Calculations with PBEsol in CP2K are used to locate the strain along [0001] under uniaxial stress at which the density of GePb2C (R3m) reaches 8.055 g/cm³ to within 0.004 g/cm³. Runs are limited to -0.75, 0, +0.75 and +1.5 %, and no intermediate settings are available.

The first run, at 0 %, gives 8.084 g/cm³.

So far the value is too high. It is known that stretching a crystal usually lowers its density. The search therefore moves to +0.75 %, which gives 8.056 g/cm³.

The deviation from the target is now within the tolerance. In all, two runs were made.